My aim is a crystal among 9 crystals of space group P4/mmm with a maximum atomic spin moment of 3.072 μB, give or take 0.090 μB. I run r2SCAN calculations in the unnamed code for one candidate after another. I did not relax the structures in this step. They come from an earlier relaxation with PBE. Before choosing, I collected the density of states near the Fermi level of each candidate from earlier calculations, as shown in the following table.

\begin{tabular}{lr}
\hline
candidate & DOS within 0.2 eV of the Fermi level (states/eV per atom) \\
\hline
CoNi6Pt & 1.1 \\
Al2CoNi & 0.3 \\
CsLiCuF4 & 0.1 \\
MnAl2Ni & 0.5 \\
Fe2CoPd & 0.4 \\
Fe7NiN2 & 0.6 \\
MnAl2Ag & 0.4 \\
Fe7CoN2 & 0.7 \\
Sr2RuSnO6 & 0.2 \\
\hline
\end{tabular}

I used a trend from earlier results for crystals of space group P4/mmm. Those with a higher density of states near the Fermi level mostly also have a larger maximum atomic spin moment. The first candidate is Sr2RuSnO6, with a maximum atomic spin moment of 1.158 μB. The value is too low. So the next pick is Fe7CoN2, whose density of states near the Fermi level is higher, at 0.7 states/eV per atom. It gives 3.082 μB. With this result, I have found the crystal I was looking for, after two runs.